Which of 9 crystals that contain bismuth has a minimum direct gap of 2.271 eV, within 0.070 eV? I calculated the minimum direct gap with rVV10 in VASP, one candidate at a time. I start from the formation energies obtained in earlier calculations, which the table below gives for each candidate.

| candidate | structure | formation energy (eV/atom) |
|---|---|---|
| InBiTe2Se | R3m | -0.289 |
| InBiSe3 | R3m | -0.419 |
| Al2Bi2Te3S3 | Pm | -0.443 |
| BiSbAs2O8 | Pm | -1.386 |
| Y2Bi2Te3S3 | Pm | -1.014 |
| Bi4Se3S3 | Pm | -0.419 |
| Ba2TaBiO6 | Pmm2 | -2.637 |
| GeBi2Te2Se2 | R3m | -0.263 |
| InBiS3 | R3m | -0.556 |

I relied on a trend seen in earlier results for crystals that contain bismuth: where the formation energy is higher, the minimum direct gap mostly falls.

The first candidate is Y2Bi2Te3S3, and its minimum direct gap comes out as 0.582 eV. That is too low, so I turned next to a crystal with a lower formation energy: Ba2TaBiO6, whose formation energy is -2.637 eV/atom. It gives 2.274 eV. After two runs, Ba2TaBiO6 meets the target with 2.274 eV.